I want to find which of 10 crystals of space group P4/mmm has a refractive index of 2.7, within 0.1. I calculate the refractive index for one candidate at a time with r2SCAN in the unnamed plane-wave code. Here is the minimum direct gap of each candidate, as known from earlier work:

| candidate | minimum direct gap (eV) |
|---|---|
| HfTiO4 | 1.76 |
| ScAl2InN4 | 1.46 |
| Ba2ScTaO6 | 1.66 |
| K2HF | 4.53 |
| ZrHfO4 | 3.89 |
| RbKCl2 | 5.62 |
| BaSrO2 | 2.64 |
| SrCaO2 | 3.86 |
| K2ICl | 4.90 |
| Li2ClF | 7.31 |

I go by a trend among crystals of space group P4/mmm: a larger minimum direct gap usually comes with a lower refractive index.

The first candidate is BaSrO2, and its refractive index comes out as 1.9. The result is below the target, so I picked ScAl2InN4, with a smaller minimum direct gap of 1.46 eV. Result: 2.6. That matches 2.7 within tolerance, so I have my crystal.